### Selecting from films that contain iron a crystal of given net spin moment per atom

Which of 16 films that contain iron attains a net spin moment per atom of 2.22 μB, within a tolerance of 0.07 μB? Candidates are calculated in turn, at the PBE level in GPAW 26.7.0.

From earlier work, the density of states near the Fermi level is available for each of the candidates, and is collected in the following table.

```
candidate       crystal structure                     film  DOS within 0.2 eV of the Fermi level (states/eV per atom)
FeCo2Pt3(010)                C2/m                    5.7 Å                                                      1.193
FeBC(10-10)                P6_3mc                    7.1 Å                                                      0.549
FeSb2(010)                      –  10 Å, Sb at the surface                                                      0.770
Fe3Co(010)                   Cmmm                    6.0 Å                                                      0.918
Fe3Ni(111)             Cu3Au type                    6.2 Å                                                      1.308
FeNi3(111)             Cu3Au type                    8.2 Å                                                      0.846
Fe2Ni(0001)                 P-3m1                   12.3 Å                                                      1.179
Fe3C2(110)                 I4/mmm                    4.0 Å                                                      0.653
FeCoB(010)                   Pbcm                    7.5 Å                                                      0.934
Fe2CoCu(110)                 Pmmm                    4.2 Å                                                      1.152
MnFeSe2(11-20)              P-3m1                    3.8 Å                                                      1.108
Fe2CoNiB2(110)               Fmm2                    7.2 Å                                                      0.782
FeCo(010)                    Amm2                    4.0 Å                                                      0.864
FeGe(10-10)                P6/mmm                   15.7 Å                                                      0.785
FeNiB2(010)                  Amm2                    4.4 Å                                                      0.758
Cr3Fe2B5(001)                   –   7 Å, Fe at the surface                                                      0.686
```

For films that contain iron, previous results indicate that the net spin moment per atom tends to be larger when the density of states near the Fermi level is higher. This tendency informs which candidate is tried.

The calculation for FeNi3(111), the first candidate, yields 1.20 μB.

The value lies below the target, and Fe2CoCu(110), whose density of states near the Fermi level of 1.152 states/eV per atom is higher, is tried next. The result is 1.85 μB.

To raise the result, a candidate with a higher density of states near the Fermi level is needed, and Fe3Ni(111) (1.308 states/eV per atom) is calculated next, giving 2.19 μB.

This is the crystal that was looked for, and no further candidates need be examined.